### Pressure required for a target minimum direct gap of Sn2CO2 (I-4m2)

The pressure is sought at which Sn2CO2 (I-4m2) has a minimum direct gap of 0.644 eV within 0.010 eV. Each run is an rSCAN calculation in VASP. The structures used here are those relaxed with PBEsol. The accessible settings are limited to 0, 1.5, 3 and 6 GPa.

The search begins at 1.5 GPa, giving 0.697 eV.

Too high. One run gives no direction, so a second is made at 0 GPa: 0.639 eV.

The target 0.644 eV is met within the tolerance, which ends the search after two runs.

Interpolated between runs, 0.644 eV corresponds to about 0.13 GPa.